On the shear strain between [11-20] and [1-100] required for a given static permittivity of KNbO3 (R3m)

At which shear strain between [11-20] and [1-100] does the static permittivity of KNbO3 (R3m) come to 62.7, within 1.0? Calculations with r2SCAN+D3(BJ)-ATM, carried out in the unnamed plane-wave code, are used to answer this. A run may be performed at each of the settings 0, +1.5, +3 and +4.5 %, but at no other setting.

The first run, at 0 %, gives 36.7. The first run, at the extreme setting, gave a value that was too low, which leaves only one direction open. The run at +3 % comes next and yields 45.1. The direction was correct but the step was insufficient. At +4.5 %, further along, the result is 62.8. This is within the tolerance, and the search ends here.